### A survey of crystals that contain zinc in search of a wanted bulk modulus

Which of 14 crystals that contain zinc has a bulk modulus of 131 GPa, within 6 GPa? We answer this by calculating candidates one by one with PBEsol+D3 in SIESTA.

Earlier calculations provide the formation energy of each candidate, and we list these values here.

```
candidate	structure	formation energy (eV/atom)
ZnSnSe2	R3m	-0.3443
Zn2TeSe	Pmn2_1	-0.3596
Zn4TeSe3	P-43m	-0.4567
ZnO	rock salt	-1.5541
Zn3Te2S	I-4m2	-0.4028
Zn4TeS3	P3m1	-0.7088
ZnSiN2	R3m	-0.8787
ZnCd3SeS3	R3m	-0.7178
MgZnSe2	P3m1	-0.8830
ZnS	zinc blende	-0.8052
ZnIn2SnO6	R3	-1.6975
ZnGeBr6	R3	-0.8916
ZnO	zinc blende	-1.5529
Zn2TeSe	P3m1	-0.3386
```

For crystals that contain zinc, a higher formation energy mostly goes with a lower bulk modulus, as earlier results show. We use this to choose among the candidates.

1. Starting with ZnSnSe2, we obtain 39 GPa.
2. The value lies below the target, so the next candidate should have a lower formation energy. We choose ZnGeBr6 (-0.8916 eV/atom) and obtain 22 GPa.
3. With ZnGeBr6 the result moved away from the target, so the formation energy does not account for everything. Being below the target, this points to a lower formation energy, so we try ZnIn2SnO6 at -1.6975 eV/atom. It yields 161 GPa.
4. The last two results, taken along a straight line, point to a formation energy of about -1.5236 eV/atom. Among those left, ZnO (zinc blende) with -1.5529 eV/atom is nearest, and it gives 131 GPa.

It matches the target of 131 GPa, and the search stops with this crystal.